## Target effective hole mass: candidates among crystals of space group P3m1

Using GPAW with revPBE, we calculate the effective hole mass of 13 crystals of space group P3m1 one by one until one comes to 0.27 mₑ, within 0.04 mₑ. All crystals entered the calculations in structures previously relaxed with PBEsol.

Earlier calculations already provide the minimum direct gap for every candidate, listed here.

```
candidate    minimum direct gap (eV)
LaAlO3                         2.775
LaLuO3                         4.444
AlGa4InN6                      1.111
GaBPN                          0.570
SiPbC2                         0.852
AlGaInP3                       1.264
GeSiC2                         3.842
SiSnC2                         2.427
LaScO3                         3.880
MgZn2Se3                       1.678
Al3AsP2                        2.510
Al4GaIn7N12                    0.533
MgZn2HgS4                      1.219
```

The choice is guided by earlier results for crystals of space group P3m1: where the minimum direct gap is larger, the effective hole mass is mostly larger as well. The calculation for AlGa4InN6, the first candidate, yields an effective hole mass of 0.63 mₑ. The result exceeds the target. We move to a smaller minimum direct gap and take Al4GaIn7N12 (0.533 eV), which yields 0.24 mₑ. The result is close enough to 0.27 mₑ, and this crystal completes the search.